The aim of this search is to find the biaxial strain in the (001) plane at which the density of Co2P (antifluorite) reaches 7.236 g/cm³, within 0.010 g/cm³. Each run is a PBEsol calculation in VASP. No run can be made at settings other than 0, +0.75, +1.5 and +2.25 %.

The starting point is 0 %, and the result there is 7.470 g/cm³. A result that is too high can be corrected with a known relation, namely that stretching a crystal usually lowers its density. Following it, the search continues at +1.5 %, which gives 7.313 g/cm³.

The last two results define a straight line that reaches the target at about +2.24 %. Since the closest setting available is +2.25 %, the next run uses it and gives 7.235 g/cm³. With this result inside the tolerance, the workflow stops, having used three runs in total.

The runs discussed so far appear below, listed in the order in which they were made.

| strain (%) | density (g/cm³) |
|---|---|
| 0 | 7.470 |
| 1.5 | 7.313 |
| 2.25 | 7.235 |